### Choice of pressure for a set lattice parameter a of Ga2InBN4 (Cm)

Which pressure gives Ga2InBN4 (Cm) a lattice parameter a of 11.31 Å? The tolerance is 0.02 Å. Runs with MACE-MPA-0 in MACE 0.3.16 settle this. Each run must use one of the settings 0, 5, 10 and 20 GPa.

The search starts at 0 GPa. The value there is 11.52 Å. The result up to now is too high. The relevant fact is that pressure usually shortens the lattice parameters. This points toward 5 GPa. At 5 GPa the value is 11.42 Å. Drawing a straight line through the last two results gives about 10.5 GPa. The closest setting available is 10 GPa. It yields 11.32 Å. This value counts as a match for the target of 11.31 Å. The search ends here.